# A screen of hafnium vacancies for a target defect formation energy

The question is which of 12 hafnium vacancies has a defect formation energy of 4.1 eV, within 0.4 eV. The defect formation energy is calculated for one candidate at a time with PBEsol in VASP 6.6.1.

The maximum shift of a host atom of every candidate is known from earlier calculations. It is listed below.

```
candidate   crystal structure                                                                  defect  max. shift of a host atom (Å)
HfBrN                       –                                     Hf vacancy, sheet, cell of 23 atoms                          0.585
Hf2Ti4C3N3                 Cm                      Hf vacancy (next to 2 C and 4 N), cell of 35 atoms                          0.129
Hf                        fcc                                            Hf vacancy, cell of 26 atoms                          0.052
HfAlNi                  P-62m                                            Hf vacancy, cell of 26 atoms                          0.476
HfPtSi                   Pnma                                            Hf vacancy, cell of 23 atoms                          0.134
HfC               zinc blende                                            Hf vacancy, cell of 31 atoms                          0.341
ZrHf4N5                  C2/m                              Hf vacancy (site 1 of 2), cell of 29 atoms                          0.114
ZrHfTiN3                 I4mm                                            Hf vacancy, cell of 29 atoms                          0.162
ZrHfN2                  P-6m2  Hf vacancy, −1.2% biaxial strain in the (0001) plane, cell of 35 atoms                          0.100
Hf2Sn2SeS7                 Cm                                            Hf vacancy, cell of 23 atoms                          0.955
HfTi2CN2                 I4mm                                            Hf vacancy, cell of 29 atoms                          0.129
ZrHfO4                   P2_1                                            Hf vacancy, cell of 23 atoms                          0.827
```

The choice of candidate follows a rule for hafnium vacancies. In earlier results, a larger maximum shift of a host atom mostly came with a higher defect formation energy.

The first candidate is the Hf vacancy in Hf2Sn2SeS7. Its defect formation energy comes out as 5.9 eV.

The value is too high. The search moves to a smaller maximum shift of a host atom. For the Hf vacancy in ZrHfO4, with 0.827 Å, the result is 17.0 eV.

The step to the Hf vacancy in ZrHfO4 went the wrong way. The rule of thumb does not always hold. The maximum shift of a host atom is one factor among others. With the value too high, the next candidate is the Hf vacancy in ZrHfN2, with a smaller maximum shift of a host atom (0.100 Å). It yields 4.3 eV.

This is the crystal sought. The search stops after three runs.